Among 13 crystals that contain tungsten, one with a formation energy of −0.69 eV/atom, within 0.05 eV/atom, is sought. Calculations use PBEsol in Quantum ESPRESSO, one candidate per run.

Known volumes per atom of the candidates, from earlier calculations, are as follows.

| candidate | volume per atom (Å³) |
|---|---|
| Ni7W (Fm-3m) | 10.99 |
| AgW (Cmmm) | 15.97 |
| WMo (Cmme) | 15.49 |
| NbV2WSe8 (Imm2) | 20.87 |
| ZrTi2WC4 (R-3m) | 10.64 |
| Ti6TaWC8 (P2/m) | 10.07 |
| Ti2W5 (Fmmm) | 15.65 |
| TaW2 (Fmmm) | 16.19 |
| CoCuW2 (P4/mmm) | 13.19 |
| Ta2NbW2C5 (R-3m) | 10.67 |
| ZrTi2W3N6 (P3m1) | 10.09 |
| TaW2N3 (R32) | 10.25 |
| TaNbW4 (Cmmm) | 16.21 |

Within crystals that contain tungsten, earlier results link a larger volume per atom to a higher formation energy in most cases. The selection relies on this.

Starting with NbV2WSe8, the calculated formation energy is −0.49 eV/atom. To bring the value down, a crystal with a smaller volume per atom is taken: TaNbW4, at 16.21 Å³. Its result is −0.07 eV/atom. The rule of thumb fails for TaNbW4, whose result moved away from the target. The volume per atom is not the sole influence. Further candidates follow. To bring the value down, a crystal with a smaller volume per atom is taken: Ni7W, at 10.99 Å³. Its result is 0.01 eV/atom. The result for Ni7W moved away from the target, contrary to the rule of thumb. The volume per atom is therefore not the only factor. The search continues. Since the value exceeds the target, Ti6TaWC8 is chosen next for its smaller volume per atom of 10.07 Å³. Result: −0.81 eV/atom. From a straight line through the two latest results, the target corresponds to a volume per atom of about 10.20 Å³. The next candidate is TaW2N3, at 10.25 Å³, with a result of −0.66 eV/atom. This crystal is the one sought. The search is complete.